Here we look for a crystal with a band gap of 0.859 eV, within 0.090 eV, among 16 crystals of four elements. One candidate at a time is calculated with PBEsol using GPAW 26.7.0 with local orbitals. One detail to keep in mind is that the crystal structures were relaxed with PBE before these calculations were made.

We already know the mean atomic mass of all candidates. It is listed below.

| candidate | mean atomic mass (u) |
|---|---|
| Cd2CoTeO6 (Fm-3m) | 50.73 |
| Pb3TeSeS (P3m1) | 143.37 |
| ZrHgB2O6 (R-3) | 40.94 |
| ZrMnB2O6 (R-3) | 26.38 |
| MgZrB2O6 (R-3) | 23.31 |
| AlGa3As2P2 (Fmm2) | 55.99 |
| BaNb2Bi2O11 (R-3m) | 57.32 |
| CaCu3Os4O12 (Im-3) | 59.18 |
| KVCu2Se4 (Ama2) | 66.63 |
| BeCdSi2P4 (I-4) | 37.69 |
| CoPb2TeO6 (Fm-3m) | 69.69 |
| CaCu3Ru4O12 (Im-3) | 41.35 |
| SiGeSn2O8 (Cmmm) | 38.84 |
| K2FeCoSe4 (C2) | 63.61 |
| AlCoCuAs (Pmn2_1) | 56.10 |
| SrTiBePb2 (P4/nmm) | 111.78 |

Here a trend helps: among crystals of four elements, a higher mean atomic mass mostly goes with a smaller band gap, according to earlier results. This guides which candidate to try next.

To start, we calculate CaCu3Os4O12 and obtain 0.000 eV. Because the result is too low, we choose SiGeSn2O8, whose mean atomic mass of 38.84 u is lower. Its result is 0.800 eV. This crystal matches the target, which ends the search after two runs.